We searched 12 crystals of space group P1 for a crystal whose band gap equals 3.4 eV to within 0.1 eV, calculating one candidate at a time with PBEsol in VASP. Known values of the mean atomic mass for all candidates were as follows.

| candidate | mean atomic mass (u) |
|---|---|
| Si10Ge5Pb | 53.20 |
| Ga2CdSe4 | 81.11 |
| ZnCdHgTe3 | 126.86 |
| BPO4 | 17.63 |
| Al5Ga3C2O8 | 27.56 |
| Al5InAs3P3 | 47.28 |
| Ta3NbV2N3 | 86.63 |
| Al6GaInAs8 | 59.11 |
| AlIn3Bi2P2 | 106.42 |
| Na8GeSnO6 | 29.45 |
| Si2SnS2O4 | 33.67 |
| Mg3Zn2Cd5Se4S6 | 63.70 |

Earlier results for crystals of space group P1 showed that those with a higher mean atomic mass mostly had a smaller band gap. This guided the choice of candidates. For Al6GaInAs8, the first crystal calculated, the result was 1.2 eV. As the last result was too low, the search moved to a lower mean atomic mass and took Al5Ga3C2O8 (27.56 u), giving 3.4 eV. This crystal was therefore the one sought, and the search ended.